On the share of Si replaced by C required for a chosen formation energy in SiO2 (P6_222)

We determine the share of Si replaced by C at which the formation energy of SiO2 (P6_222) reaches -1.88 eV/atom to within 0.10 eV/atom, using PBEsol calculations in ABINIT 10.8.3. No settings other than 0, 33.3, 66.7 and 100 % were included in the calculations.

At 33.3 %, the first run returns -2.15 eV/atom. As the result lies below the target and the direction of change is not yet known, a second calculation is carried out at 66.7 %. It gives -1.42 eV/atom. The search terminates without success. The settings 33.3 % and 66.7 %, which are neighbours in the available range, bracket -1.88 eV/atom without either meeting the tolerance. Of these, 33.3 % comes closest, with -2.15 eV/atom, and linear interpolation suggests approximately 46 %.